Calculations with LDA in VASP are used to find, among 15 films that contain gallium, one whose ionisation energy is 5.43 eV within 0.06 eV. Candidates are taken one at a time. The table below gives the band gap of each candidate, taken from earlier calculations.

```
candidate         crystal structure                    film  band gap (eV)
Al2Ga2InP5(100)                Imm2                   3.9 Å           1.60
La2AlGaO6(11-20)                R-3                   5.4 Å           3.28
GaAlP2(100)                   P-4m2                  17.3 Å           0.93
AlGaSbAs(11-20)                 R3m                   4.1 Å           1.41
Al2GaP3(11-20)                 P3m1                   3.8 Å           1.99
InGaZnO4(11-20)                 R3m                   8.2 Å           1.45
Ga4BiSbP2(11-20)                  –  8 Å, Bi at the surface           0.74
Al2GaInO6(10-10)              P-3m1                  10.9 Å           1.69
ScAl2GaN4(110)                    –  8 Å, Ga at the surface           1.19
GaAgO2(11-20)                  P3m1                   7.7 Å           0.79
GaInSbAs(11-20)                 R3m                   4.3 Å           1.29
MgGaInO4(11-20)                 R3m                   8.3 Å           1.86
AlGaInAs3(11-20)                  –  8 Å, As at the surface           1.00
Ga2InSb3(100)                 I-4m2                   4.4 Å           0.66
GaIn2P3(100)                   Imm2                   6.0 Å           0.41
```

In earlier results for films that contain gallium, a higher ionisation energy was mostly found where the band gap was larger. This relation, limited to films that contain gallium, is used to select candidates.

The first calculation, for GaAgO2(11-20), yields 6.21 eV.

This is too high, so the next candidate has a smaller band gap: GaIn2P3(100), with 0.41 eV. It gives 5.41 eV.

With 5.41 eV, GaIn2P3(100) meets the target of 5.43 eV, after two runs.